At which pressure does the density of GaAuSe2 (P3m1) come to 7.03 g/cm³, within a tolerance of 0.02 g/cm³? Calculations with PET-OMat-S, carried out in UPET, are used to answer this. Runs were possible at 0, 1, 2 and 3 GPa only, and the discussion below is confined to these settings.

A first run is made at 0 GPa, yielding 6.67 g/cm³. At 2 GPa, the calculation gives 6.91 g/cm³. This setting was selected because the preceding value was too low and because pressure raises the density. A linear estimate based on the last two runs places the target near 3.0 GPa. The closest setting that can be used is 3 GPa, and there the result is 7.02 g/cm³. This lies within the tolerance, and the search therefore ends after three runs.

The entries below correspond to the runs just described and are given in the order of execution.

| pressure (GPa) | density (g/cm³) |
|---|---|
| 0 | 6.67 |
| 2 | 6.91 |
| 3 | 7.02 |